Which share of Zr replaced by Sc gives ZrB2 (P6/mmm) the wanted Young's modulus

For ZrB2 (P6/mmm), the share of Zr replaced by Sc is varied until the Young's modulus reaches 496.39 GPa, within 5.00 GPa. Each value comes from PBEsol in VASP. Runs are restricted to 0, 33.3, 66.7 and 100 %, and no other settings can be requested.

We start at 0 % and obtain 546.74 GPa. 33.3 % is tried next and gives 525.78 GPa. It was the only direction left, because the first run used an extreme setting and its value was too high. A linear estimate from the last two points puts the target near 80 %. We run at 66.7 %, the closest setting, and get 493.73 GPa. The result lies within the tolerance, and the search ends after three runs.